# Search among crystals that contain scandium for a wanted band gap

We searched 10 crystals that contain scandium for one with a band gap of 1.446 eV, within 0.080 eV, calculating the band gap of each candidate in turn with SCAN in GPAW 26.7.0.

For each candidate, the mean nearest-neighbour distance was available from previous calculations. These values are listed here.

| candidate | mean nearest-neighbour distance (Å) |
|---|---|
| Sc2InN3 (P-3m1) | 2.257 |
| Sc2AlN3 (P-3m1) | 2.160 |
| LiScS2 (R-3m) | 2.597 |
| ScGa2Mo (Pmm2) | 2.757 |
| ScPd3 (Cu3Au type) | 2.804 |
| LuY2ScO6 (P-6m2) | 2.133 |
| Sc2BeP2S (P-6m2) | 2.309 |
| ScSe (rock salt) | 2.730 |
| Sc2GaN3 (P-3m1) | 2.191 |
| ScAl (CsCl type) | 2.913 |

The choice of the next candidate followed earlier results for crystals that contain scandium, in which a larger mean nearest-neighbour distance was mostly accompanied by a smaller band gap. The first candidate was LuY2ScO6, whose band gap came out at 3.514 eV. Since the value was too high, the next candidate had a larger mean nearest-neighbour distance. This was ScSe, with a mean nearest-neighbour distance of 2.730 Å, and it gave 0.000 eV. With the result too low, we chose Sc2InN3, whose mean nearest-neighbour distance of 2.257 Å was smaller. Its calculation gave 1.454 eV. This was the crystal we had been looking for, and the search ended there.